Calculations with AM05 in SIESTA 5.4.2 are made, one candidate after another, to find which of 8 point defects in crystals that contain sulfur reaches a maximum gap near the Fermi level of 0.207 eV within 0.030 eV.

For each of the candidates, the change in volume per atom is already known from previous calculations and is shown below.

| candidate | crystal structure | defect | change in volume (%) |
|---|---|---|---|
| Rb2GeS3 | C2/m | 5.56% Br | 1.38 |
| MgHgS2 | R3m | 25% N, +1.5% biaxial strain in the (0001) plane | -7.29 |
| Na2AgBi3S6 | C2/m | Sb-doped, cell of 24 atoms | -0.71 |
| AgPTeS | Cc | 12.5% As | -1.93 |
| AgGaS2 | I-42d | 25% Zn | 0.78 |
| CdS | zinc blende | Cl-doped, cell of 32 atoms | 2.14 |
| LuSF | R-3m | 12.5% Zr | -1.69 |
| PbS | rock salt | 12.5% Au | -0.91 |

Within point defects in crystals that contain sulfur, earlier calculations show that a larger maximum gap near the Fermi level mostly accompanies a larger change in volume per atom. Candidates are chosen with this in mind.

1. The search begins with Cl-doped CdS. Its maximum gap near the Fermi level is calculated to be 1.189 eV.
2. As the result exceeds the target, the next candidate should have a smaller change in volume per atom. AgPTeS with 12.5% As, with -1.93 %, gives 0.215 eV.

Since this result is within the tolerance, the crystal in question is the one looked for.